### Screening aluminium vacancies by their defect formation energy

Among 10 aluminium vacancies, one is sought whose defect formation energy is 1.5 eV within 0.3 eV. Calculations with r2SCAN in VASP are run on one candidate after another. We have the outward shift of the neighbours for all candidates from earlier calculations. They are listed here.

```
candidate   crystal structure                                               defect  mean outward shift of neighbours (Å)
BaAlGe                  P-6m2                         Al vacancy, cell of 23 atoms                                  −0.1
Al3Ga2InN6                 Cm           Al vacancy (site 1 of 3), cell of 35 atoms                                   0.2
AlRe2B2                  Cmmm                         Al vacancy, cell of 24 atoms                                   0.0
Al2SnPbO6                  R3           Al vacancy (site 2 of 2), cell of 39 atoms                                   0.2
Al3InC3                 P-6m2           Al vacancy (4-fold site), cell of 27 atoms                                   0.8
LiAlAg2               Heusler                         Al vacancy, cell of 31 atoms                                   0.0
Al2O3                     R-3           Al vacancy (site 1 of 3), cell of 39 atoms                                   0.1
Al7Cu                    C2/m           Al vacancy (site 4 of 4), cell of 31 atoms                                   0.0
Al3PN2                   P3m1           Al vacancy (site 3 of 6), cell of 35 atoms                                   0.5
Al5AsP4                  Imm2  Al vacancy (next to 1 As and 3 P), cell of 29 atoms                                   0.0
```

We can use a trend seen before in aluminium vacancies: a larger outward shift of the neighbours mostly comes with a higher defect formation energy. It points to the next candidate.

The search opens with the Al vacancy in BaAlGe, whose defect formation energy is 1.1 eV. Since the result is too low, we turn to the Al vacancy in AlRe2B2, which has a larger outward shift of the neighbours (0.0 Å). It gives 1.4 eV. Found it after two runs. The search ends.